This search runs through 10 crystals of space group R3m, one HSE06 calculation in VASP at a time, until a minimum direct gap of 0.542 eV, within 0.080 eV, turns up. We take the structures as relaxed with PBEsol and do not relax them again. The following table gives the known mean atomic mass of each candidate.

```
candidate  mean atomic mass (u)
ScInN2                    46.95
YAlO3                     32.78
Al4AsP3                   34.47
CsS3Cl                    52.91
Zn4CdS5                   53.42
CsS3Br                    61.80
CsS3F                     49.62
Ge2TeS                    76.23
CsS3I                     71.20
SiSn                      73.40
```

Earlier results for crystals of space group R3m show that those with a higher mean atomic mass mostly have a smaller minimum direct gap. This trend guides the choice of candidates.

The first candidate is CsS3Br, and its minimum direct gap comes out at 2.630 eV. Too high. We turn to Ge2TeS, whose mean atomic mass is higher at 76.23 u, and obtain 0.553 eV. This is the crystal the search is after, found after two runs.